Among 13 crystals that contain aluminium, find one with a minimum direct gap of 2.33 eV (tolerance 0.10 eV). Calculations: r2SCAN+rVV10 in VASP 6.6.1, one candidate per run. All structures had been relaxed with PBE before these runs.

Candidates and their known mean atomic mass:

```
candidate     structure  mean atomic mass (u)
Al2GaInSe6           R3                 71.23
MgHfAl2O6           R32                 35.28
LuAlGa2O6            R3                 43.74
BeAl2O4            Pnma                 18.14
ScAlN2           Pna2_1                 24.99
CaHfAl2O6           R32                 36.85
AlAs        zinc blende                 50.95
LuAl2BiO6        P4/mmm                 53.39
LuAlGaN3           Imm2                 52.28
AlIn3O6              R3                 46.74
AlGa2P2N           Imm2                 40.40
Al2In3P5            R3m                 55.33
InAlN2           Pna2_1                 42.45
```

For crystals that contain aluminium, previous calculations show mean atomic mass and minimum direct gap mostly moving in opposite directions: a higher mean atomic mass, a smaller minimum direct gap. The choice follows from that. I started with LuAlGa2O6. Its minimum direct gap comes out as 4.11 eV. Since the value is too high, the next candidate is Al2In3P5, whose mean atomic mass is higher (55.33 u). Result: 1.64 eV. A linear estimate from the last two points gives a mean atomic mass of about 52.09 u. LuAlGaN3 (52.28 u) is nearest and gives 2.20 eV. Too low. A lower mean atomic mass should help, so the next candidate is AlAs, with a mean atomic mass of 50.95 u. It gives 2.35 eV. So this one matches 2.33 eV, and the search ends here.